Search over strain along [100] under uniaxial stress for a target density in MnFe3 (Pmma)

The objective was a density of 8.497 g/cm³ (tolerance 0.010 g/cm³) for MnFe3 (Pmma), adjusted through the strain along [100] under uniaxial stress. Runs were done in the unnamed plane-wave code with PBEsol. Runs were restricted to 0, +1.5, +3 and +4.5 %.

A first calculation at 0 % returned 8.580 g/cm³. It was known that stretching a crystal usually lowers its density. As the current value was too high, the search moved to +1.5 %, which gave 8.526 g/cm³. By linear estimate from the two latest runs, the target lay near +2.3 %. The next run used +3 % and gave 8.466 g/cm³. The search was closed with no setting inside the tolerance. Results for +1.5 % and +3 %, which were neighbours in the available set, lay on either side of 8.497 g/cm³. +1.5 % gave the closer value, 8.526 g/cm³. A straight-line fit between them reached the target at approximately +2.2 %.